We search 9 crystals of two elements for a mean nearest-neighbour distance of 3.1585 Å within 0.0300 Å, running HSE06 in the unnamed plane-wave code on one candidate after another.

The following table gives the mean atomic mass of every candidate.

| candidate | mean atomic mass (u) |
|---|---|
| MgC2 (C2/m) | 16 |
| TiSe (WC type) | 63 |
| Ga2Se3 (I4_1md) | 75 |
| GaN (P4_2/mnm) | 42 |
| MnIr (P4/mmm) | 124 |
| LiPd (CsCl type) | 57 |
| BaSn2 (Pnma) | 125 |
| Lu3N2 (R-3m) | 111 |
| NbN (NiAs type) | 53 |

Earlier results show a trend within crystals of two elements. A higher mean atomic mass mostly comes with a larger mean nearest-neighbour distance, which points to the next candidate. We start with LiPd, which gives 2.5751 Å. Below target. Next comes Lu3N2, with a higher mean atomic mass (111 u), and the result is 2.3386 Å. The result for Lu3N2 moves away from the target, against the rule of thumb, so mean atomic mass is not the only factor. The search continues. To raise the value, we pick a crystal with a higher mean atomic mass, BaSn2 at 125 u. It gives 3.1645 Å. This crystal satisfies the target of 3.1585 Å within the tolerance, and the search closes after three runs.